Setting the in-plane stress of TiCu (P4/nmm) by way of the biaxial strain in the (110) plane

We look for the biaxial strain in the (110) plane that brings the in-plane stress of TiCu (P4/nmm) to -4.35 GPa (tolerance 0.90 GPa), calculating with PBEsol in the unnamed plane-wave code. The choice is limited to -3, -1.5, +1.5 and +3 %. Settings in between can't be run.

The first run, at -3 %, gives -10.22 GPa. So far the result is too low. We know that more stretching needs more tensile stress. That points to -1.5 %, which gives -4.60 GPa. Close enough to the target of -4.35 GPa. The search ends after two runs.